### PtIrSiGe (Pm): finding the biaxial strain in the (010) plane that gives a wanted volume per atom

We looked for the biaxial strain in the (010) plane at which the volume per atom of PtIrSiGe (Pm) comes to 15.184 Å³, allowing a tolerance of 0.020 Å³. Each run used r2SCAN in VASP. Bear in mind that we can only look at -1.5, -0.75, 0, +0.75 and +1.5 %, since those are the settings for which runs can be done here.

The search begins at +0.75 %, which gives 15.418 Å³.

The value so far is too high. Since stretching a crystal usually gives it more volume, the next setting to try is 0 %, which gives 15.301 Å³.

From the last two runs, a linear estimate places the target at about -0.75 %. At -0.75 %, the closest available setting, the result is 15.179 Å³.

The search is finished: the result lies within the tolerance, reached in three runs.

The runs described in this entry are summarised below, in the order in which they were run.

| strain (%) | volume per atom (Å³) |
|---|---|
| 0.75 | 15.418 |
| 0 | 15.301 |
| -0.75 | 15.179 |